At which pressure does the maximum zone-centre phonon frequency without LO shift of InSb (zinc blende) come to 196.07 cm⁻¹, within a tolerance of 2.00 cm⁻¹? Calculations with PBE, carried out in GPAW, are used to answer this. Runs were possible at 0, 2, 4, 6 and 8 GPa only, and the discussion below is confined to these settings.

Beginning at 0 GPa, the first run returns 166.55 cm⁻¹. With the initial run placed at the end of the range and its result lying below the target, every remaining candidate setting lies on a single side. Of these, 2 GPa is taken next, and it gives 177.33 cm⁻¹.

From the last two runs, a linear estimate gives about 5.5 GPa. Of the available settings, 6 GPa lies closest, and it yields 195.14 cm⁻¹. With this result, the target of 196.07 cm⁻¹ is met within the tolerance, and the search concludes after three runs.